The aim is to find the biaxial strain in the (0001) plane at which AlGa5P6 (P3m1) has a minimum direct gap of 1.281 eV, within 0.020 eV. Each run is a PBE calculation in the unnamed code. Runs are possible at -1, -0.5, 0, +0.5 and +1 % only.

At 0 %, the result is 1.366 eV. This is above the target. One run does not show which way to go, so a second run is made at −0.5 %. It gives 1.445 eV. The last two results, joined by a straight line, reach the target at about +0.54 %. At +0.5 %, the nearest available setting, the result is 1.286 eV. This matches the target within tolerance. Three runs in total.